Progress report: biaxial strain in the (110) plane and the density of GaCuS2 (I-42d)

The question for GaCuS2 (I-42d) is at which biaxial strain in the (110) plane its density reaches 4.529 g/cm³, within 0.010 g/cm³. I am answering it with HSE06 calculations in VASP. My runs are restricted to -3.6, -2.4, -1.2 and 0 %.

I started at 0 %, which gives 4.338 g/cm³. The value so far was too low. Since stretching a crystal usually lowers its density, I moved to −2.4 %, on the side this points to, and obtained 4.466 g/cm³. A straight line through the last two runs reaches the target at about −3.6 %. The nearest available setting is −3.6 %, which gives 4.532 g/cm³. This is within the tolerance, so I stopped the search after three runs.